Which of 11 crystals of space group Amm2 that contain oxygen has a density of 5.1 g/cm³, within 0.2 g/cm³? The density is calculated for one candidate at a time with PBEsol in VASP. The following table gives the known mean atomic mass of each candidate.

```
candidate	mean atomic mass (u)
ZrGe2SnO6	45.12
BaGeO3	51.59
TaPb2BiO6	90.03
TaPb2AsO6	76.63
WMoSO3	59.97
VPb2BiO6	77.03
MgGeO2	32.23
WGeO5	48.07
TaPb2SbO6	81.31
NbAlPb2O6	63.03
ScTiBi2O6	60.68
```

Earlier work on crystals of space group Amm2 that contain oxygen shows a common tendency. Those with the higher mean atomic mass mostly also have the higher density. The next candidate is chosen with this in mind. We begin with ScTiBi2O6, which gives 7.5 g/cm³. The next candidate, MgGeO2, has a lower mean atomic mass of 32.23 u, since the last result was too high. It gives 4.6 g/cm³. The value lies below the target. A higher mean atomic mass is called for, and ZrGe2SnO6, at 45.12 u, gives 5.5 g/cm³. After three runs, the search has not found the wanted crystal. The results and the guiding rule place its mean atomic mass between 32.23 u and 45.12 u, with 5.1 g/cm³ as the aim. No untried candidate falls in this interval. The nearest value came from ZrGe2SnO6, with 5.5 g/cm³.